Which crystal has a maximum zone-centre phonon frequency without LO shift of 166.0 cm⁻¹, within 7.0 cm⁻¹? There are 10 crystals that contain cobalt to choose from. We calculate the maximum zone-centre phonon frequency without LO shift for one at a time, with PBEsol in Quantum ESPRESSO 7.5. Each candidate comes with a known mean atomic mass, shown in the table.

```
candidate     structure  mean atomic mass (u)
Al2CoPt         Heusler                    77
Co2P       antifluorite                    50
NbCoSb     half-Heusler                    91
ZrCoBi     half-Heusler                   120
CoPtSi2          P4/mmm                    78
Co3Au        Cu3Au type                    93
Mn2CoNi          P4/mmm                    57
MnFe2Co            P3m1                    56
TaCo2Ir          P4/mmm                   123
CoAu3        Cu3Au type                   162
```

Earlier results for crystals that contain cobalt show that those with a higher mean atomic mass mostly have a lower maximum zone-centre phonon frequency without LO shift. We use this to choose the next candidate.

1. We start with MnFe2Co. The result is 331.2 cm⁻¹.
2. We are too high. A crystal with a higher mean atomic mass should help. TaCo2Ir has 123 u and gives 247.0 cm⁻¹.
3. The value exceeds the target. Next is CoAu3, with a higher mean atomic mass, namely 162 u. The calculation gives 170.0 cm⁻¹.

The search ends here, since this crystal is the one we looked for.